The target is a c-axis lattice thermal conductivity at 300 K of 115.14 W/(m K) for AlB2N3 (I-4m2), within 2.00 W/(m K). The corresponding biaxial strain in the (100) plane is located by a sequence of PBEsol calculations in VASP 6.6.1. Within the present scheme, calculations are possible exclusively at -1, -0.5, 0, +0.5 and +1 %.

The first run, at -1 %, gives 148.32 W/(m K). The search began at an extreme of the available settings. The value obtained there was too high, which leaves only settings on one side. Of these, 0 % is taken next and gives 134.50 W/(m K). A linear estimate from the last two runs gives about +1.40 %. Since +1 % is the nearest available setting, it is used next, yielding 114.98 W/(m K). This run satisfies the target of 115.14 W/(m K): +1 % gives 114.98 W/(m K). The search required three runs.